Using PET-OMAD-S in UPET, I searched for the biaxial strain in the (0001) plane at which the mean nearest-neighbour distance of HgZnTe2 (R3m) equals 2.6979 Å, within a tolerance of 0.0010 Å. Only the settings 0, +1, +2 and +3 % can be run, and no values in between.

A first run at 0 % gave a value of 2.6818 Å. With the result too low, I relied on the fact that stretching a crystal usually moves its atoms apart. That points towards +1 %, which gave 2.6892 Å.

Drawing a straight line through the last two results, one arrives at about +2.2 %. The closest setting available is +2 %, and it gave 2.6972 Å. As this is within the tolerance, no further runs were needed. The search took three runs in total.